The task is to find the biaxial strain in the (10-10) plane at which AlSb (wurtzite) has a mean nearest-neighbour distance of 2.655 Å, within 0.002 Å. The calculations use PBEsol in VASP. Results can be obtained at -2.25, -1.5, -0.75 and 0 % only.

At 0 %, the first calculation gives 2.668 Å. So far the value is too high. It is known that stretching a crystal usually moves its atoms apart. This points to -0.75 % as the next setting. The result is 2.658 Å. That moved toward the target but stopped short. A run further on, at -2.25 %, gives 2.640 Å. Since the target falls between the values at -2.25 % and -0.75 %, a run at -1.5 % follows. It gives 2.649 Å. The results for -1.5 % and -0.75 % lie on either side of 2.655 Å. These are neighbouring settings. Neither falls within the tolerance. The closer result comes from -0.75 %: 2.658 Å. A straight line between them would reach 2.655 Å near -1.00 %.